This search goes through 11 crystals that contain germanium to find a minimum direct gap of 3.35 eV within 0.10 eV. The calculations use r2SCAN in GPAW, one candidate at a time. Before these calculations, the structures were relaxed with rev-vdW-DF2.

For all candidates, the mean atomic mass is known in advance, as listed below.

| candidate | mean atomic mass (u) |
|---|---|
| GeSnO2 (P4/nmm) | 56 |
| Ge2SeS (Pmn2_1) | 64 |
| Ga2Ge2O5 (P-3m1) | 41 |
| GeF2 (rutile) | 37 |
| Y2Ge2Te5 (P-3m1) | 107 |
| Ge8Te2Se5S (Pm) | 79 |
| Sc2GeSb2Se7 (P-3m1) | 80 |
| GeSn3O4 (Cm) | 62 |
| GeF2 (Pnma) | 37 |
| AlGe2SbS5 (P3m1) | 50 |
| ZnGeO2 (Cm) | 43 |

For crystals that contain germanium, earlier results link the mean atomic mass to the minimum direct gap. Those with a higher mean atomic mass mostly have a smaller minimum direct gap. The search makes use of this trend.

1. For AlGe2SbS5, the first candidate, the minimum direct gap is 0.83 eV.
2. Since the value is too low, GeF2 (rutile) is taken next for its lower mean atomic mass of 37 u. The result is 3.29 eV.

The result agrees with the target of 3.35 eV within the tolerance. This crystal is the one looked for.